In this example, runs with MACE-MPA-0 in MACE 0.3.16 are made at different settings of biaxial strain in the (0001) plane until the density of EuAl2Si2 (P-3m1) lies within 0.009 g/cm³ of 4.017 g/cm³. The setting can take only the values 0, +1.2, +2.4 and +3.6 %, and each run uses one of these.

The search starts at 0 %. The result there is 4.072 g/cm³.

The current value is too high, and stretching a crystal usually lowers its density. Accordingly, +1.2 % is chosen next. It gives 4.011 g/cm³. Since this value is within the tolerance, no further run is needed. In total, the search took two runs.